**Searching crystals that contain aluminium for a wanted formation energy**

Which of 10 crystals that contain aluminium has a formation energy of -1.419 eV/atom, within 0.030 eV/atom? I calculated the formation energy for one candidate at a time, using PBEsol in VASP 6.6.1. Below is the volume per atom of each candidate, taken from earlier calculations.

```
candidate	structure	volume per atom (Å³)
AlGaFe2Co4	P4/mmm	11.15
Zn2AlCo3	I4/mmm	11.28
Sc4Al3InN8	P2/m	10.40
AlSb	rock salt	23.12
Al2In3P5	R3m	23.34
MnAlCo2	P4/mmm	11.14
AlAs	rock salt	18.11
Al4Bi2SbAs	P-4m2	28.81
Al2GaBi3	P3m1	31.92
AlGaPN	Pmc2_1	15.05
```

The choice of candidates rests on earlier results for crystals that contain aluminium: those with a larger volume per atom mostly have a higher formation energy. The first candidate is Al2GaBi3, with a formation energy of 0.089 eV/atom. That is too high, so the next candidate has a smaller volume per atom: MnAlCo2, at 11.14 Å³. It gives -0.327 eV/atom. The result is above the target, so I took Sc4Al3InN8, with a smaller volume per atom of 10.40 Å³. It gives -1.402 eV/atom. This is the crystal in question. The search is finished after three runs.